The aim was to find which of 14 films that contain gallium had an ionisation energy of 5.29 eV, within 0.05 eV. The ionisation energy was calculated with PBEsol in GPAW 26.7.0 for one candidate at a time.

The table below gives the band gap of every candidate, as known from previous calculations.

```
candidate          crystal structure    film  band gap (eV)
GaIn3Sb2As2(010)                  Cm   6.6 Å          0.179
GaAlN2(11-20)                   P3m1   4.7 Å          1.641
AlGaSbP(11-20)                   R3m   8.2 Å          0.880
LiGaSe2(110)                   I-42d   6.2 Å          2.343
Ga2S3(010)                        Cc  12.8 Å          1.680
Ga3InAs4(010)                     Cm   6.1 Å          0.835
AlGa2As3(11-20)                 P3m1   4.0 Å          1.637
GaInBi2(11-20)                  P3m1   6.9 Å          0.256
Ga2InSbAs2(11-20)               P3m1   4.2 Å          1.323
Al2Ga3Sb5(100)                  Imm2   8.7 Å          0.594
AlGa2BAs4(11-20)                P3m1   3.8 Å          1.357
GaInN2(11-20)                   P3m1  10.1 Å          0.793
Ga2PN(11-20)                    P3m1   5.3 Å          1.044
AlGa3Sb4(010)                     Cm   4.3 Å          1.046
```

In earlier results for films that contain gallium, crystals whose band gap was larger mostly also had a higher ionisation energy. Candidates were chosen with this in mind.

1. The first calculation, for AlGa2As3(11-20), yielded 5.39 eV.
2. As the value exceeded the target, the next candidate was Ga2InSbAs2(11-20), whose band gap was smaller at 1.323 eV. The result was 5.08 eV.
3. The value lay below the target, so the search moved to a larger band gap. For AlGa2BAs4(11-20), with 1.357 eV, the calculation gave 5.32 eV.

The crystal was therefore the one sought, and the search concluded.